**Selecting one of the crystals that contain cadmium by Young's modulus**

I looked among 13 crystals that contain cadmium for a Young's modulus of 142.8 GPa, within 6.0 GPa. The Young's modulus was calculated for one candidate after another, with PBEsol in the unnamed code.

The table below lists the mean nearest-neighbour distance of each candidate, taken from earlier calculations.

| candidate | mean nearest-neighbour distance (Å) |
|---|---|
| HfCdO3 (R3c) | 2.0825 |
| Mg2Zn3CdO6 (R3) | 1.9823 |
| Cd5Se4S (R3m) | 2.5982 |
| MgCdSi2As4 (I-4) | 2.4247 |
| V3CdN (Pm-3m) | 2.1458 |
| Cd2TeSe (P2) | 2.6948 |
| Cd2Ge2As3P (C2) | 2.4316 |
| Mg2Zn2CdTe5 (I-4m2) | 2.7024 |
| AlCdNO (Pmc2_1) | 1.9208 |
| Mg2Cd2TeS3 (Pm) | 2.5002 |
| Al4CdAs4S (R3m) | 2.4295 |
| BaNa2CdSb2 (Pmc2_1) | 3.1226 |
| Mg4ZnCdO6 (Pm) | 2.1163 |

For crystals that contain cadmium, earlier results indicate that a larger mean nearest-neighbour distance mostly goes with a smaller value of Young's modulus, and I chose the candidates with this in mind.

I started with MgCdSi2As4, which gives 77.2 GPa.

The result lies below the target, so the next candidate was Mg4ZnCdO6, with a smaller mean nearest-neighbour distance of 2.1163 Å. Its result is 224.4 GPa.

The linear estimate from the last two results is a mean nearest-neighbour distance of about 2.2873 Å. Among the remaining crystals, V3CdN with 2.1458 Å is nearest, and its result is 142.0 GPa.

This crystal is the one I was looking for.